The task is to find the pressure at which the phonon-limited resistivity at 300 K of ZrMo2 (cubic Laves) reaches 12.46 μΩ cm, to within 0.06 μΩ cm. Calculations with PBEsol in the unnamed plane-wave code are used to answer it. For this study, calculations are possible at 0, 2.5, 5 and 10 GPa and at no other setting.

A first calculation at 5 GPa yields 12.14 μΩ cm.

That is too low. To establish the direction, a second run at 2.5 GPa was made, giving 12.47 μΩ cm.

The value falls within tolerance, which concludes the search after two runs.